# Which pressure gives WMoTe3Se (P3m1) the wanted lattice parameter a

At which pressure does the lattice parameter a of WMoTe3Se (P3m1) reach 3.462 Å, within 0.002 Å? We answer this with rev-vdW-DF2 calculations in VASP 6.6.1. Only the settings 0, 1, 2 and 3 GPa can be computed, and the search is restricted to them.

At 0 GPa, the first result is 3.477 Å.

Setting 2 GPa is tried next and gives 3.448 Å. The choice follows from the last result being too high, since pressure usually shortens the lattice parameters.

The straight line through the last two results meets the target at roughly 1.0 GPa. Running at the nearest setting, 1 GPa, gives 3.462 Å.

This is within the tolerance, so the search stops here.